### Screening films with (11-20) faces for a target ionisation energy

Our question: which of 11 films with (11-20) faces has an ionisation energy of 4.322 eV, within 0.050 eV? We calculate the ionisation energy for one candidate at a time, with PBE+D3 in Quantum ESPRESSO. The crystal structures were relaxed beforehand, with PBEsol.

We already know the band gap of every candidate from earlier calculations. Here they are.

| candidate | crystal structure | film | band gap (eV) |
|---|---|---|---|
| LiAlS2(11-20) | R3m | 11.3 Å | 2.2 |
| CdHgTeSe(11-20) | R3m | 8.9 Å | 0.8 |
| CdZnS2(11-20) | P3m1 | 7.9 Å | 2.2 |
| AlInO3(11-20) | R3m | 9.7 Å | 1.4 |
| ZnCdTe2(11-20) | R3m | 8.9 Å | 1.6 |
| In2AsN(11-20) | P3m1 | 7.7 Å | 0.4 |
| LiAlO2(11-20) | R-3m | 8.4 Å | 3.5 |
| Al2PN(11-20) | R3m | 10.3 Å | 0.8 |
| CdHgTeS(11-20) | R3m | 8.7 Å | 0.9 |
| GaInSb2(11-20) | P3m1 | 8.9 Å | 0.9 |
| Mg3P2(11-20) | P-3m1 | 12.4 Å | 1.0 |

In earlier results for films with (11-20) faces, band gap and ionisation energy mostly rise together. So we pick candidates by their band gap.

Our first calculation is for LiAlO2(11-20). It gives 5.799 eV.

Too high, so the next pick has a smaller band gap. That is Mg3P2(11-20), at 1.0 eV, and it comes out at 4.293 eV.

This crystal is the one we were looking for.